We have been determining, by calculation with rigid-ion Morse in LAMMPS, which pressure gives SrSnO3 (Imma) a mean nearest-neighbour distance of 2.1114 Å to within 0.0020 Å. The set of settings we were able to run comprises 0, 2.5, 5, 7.5 and 10 GPa and nothing else.

We began at 0 GPa and obtained 2.1582 Å. Since pressure usually brings the atoms closer together, and the value found so far was too high, the search shifted to 5 GPa, where the result was 2.1337 Å. Drawing a straight line through the two most recent results puts the target near 9.6 GPa. We therefore chose 10 GPa, which is as close as the settings allow, and found 2.1128 Å. The result matches the target of 2.1114 Å within the tolerance, and with three runs made the search was finished.

For reference, every run mentioned above is collected in the following table in the order it was carried out.

| pressure (GPa) | mean nearest-neighbour distance (Å) |
|---|---|
| 0 | 2.1582 |
| 5 | 2.1337 |
| 10 | 2.1128 |